Consider 11 crystals that contain yttrium. Using MACE-MPA-0 in MACE, we calculate the Young's modulus candidate by candidate until one reaches 40.13 GPa within 7.00 GPa. The table below lists, for each candidate, the volume per atom obtained in earlier calculations.

```
candidate   structure  volume per atom (Å³)
RbYHf2O6       P4/mmm                13.857
Lu4Y2O9            R3                13.080
YNi4Cu           Cmmm                13.907
YNbSi4         I4/mmm                18.830
YAl3       Cu3Au type                19.414
Y2SiSnO7           Cm                14.770
CsCaYTe3         Cmcm                41.561
YScIn2N4         C2/m                13.086
Y4P2Se3         P-6m2                27.379
Y3Sc2AlN6          Cm                12.850
YTaNbInO8          P2                12.886
```

For crystals that contain yttrium, earlier results indicate that volume per atom and Young's modulus mostly run against each other. A larger volume per atom tends to mean a smaller value of Young's modulus, and we let this steer the search.

We start with Y2SiSnO7, for which the calculation gives 98.93 GPa.

This is too high, so we turn to a crystal with a larger volume per atom: YAl3, whose volume per atom is 19.414 Å³. It gives 142.47 GPa.

The step to YAl3 went against the rule of thumb and away from the target. The volume per atom alone does not settle the matter, so we go on. Since the result is too high, we choose Y4P2Se3, whose volume per atom of 27.379 Å³ is larger. The calculation gives 42.60 GPa.

This is the crystal we were looking for, and it took three runs to find it.